**Searching crystals of space group R-3m for a specified mean nearest-neighbour distance**

The aim is to identify, among 13 crystals of space group R-3m, a crystal whose mean nearest-neighbour distance is 2.95 Å within 0.03 Å. Candidates are calculated sequentially with MACE-MPA-0, using MACE 0.3.16. The mean atomic mass of each candidate is already known and is listed below.

| candidate | mean atomic mass (u) |
|---|---|
| TiMoC2 | 41.96 |
| ZnSn3S4 | 68.72 |
| MgPb6Se7 | 130.02 |
| HfSn3Se4S4 | 81.56 |
| NiRuGe4 | 75.05 |
| Si4Ge | 36.99 |
| Zr2HfNbO8 | 48.49 |
| HfTiCN | 63.09 |
| TlBiS2 | 119.37 |
| YAuO2 | 79.47 |
| Li2Pd3SO8 | 35.23 |
| Nb2CO | 53.46 |
| Co2RhRu | 80.46 |

Earlier results for crystals of space group R-3m show that those with a higher mean atomic mass mostly have a larger mean nearest-neighbour distance. This guides the choice of candidates.

1. Starting with TiMoC2, the calculated mean nearest-neighbour distance is 2.17 Å.
2. The result is too low. The next candidate therefore has a higher mean atomic mass: HfSn3Se4S4, at 81.56 u, which gives 2.64 Å.
3. With the value too low, the next choice is TlBiS2, whose mean atomic mass of 119.37 u is higher. The calculation gives 2.96 Å.

The result agrees with the target of 2.95 Å within the tolerance, and this crystal is therefore the one that was sought.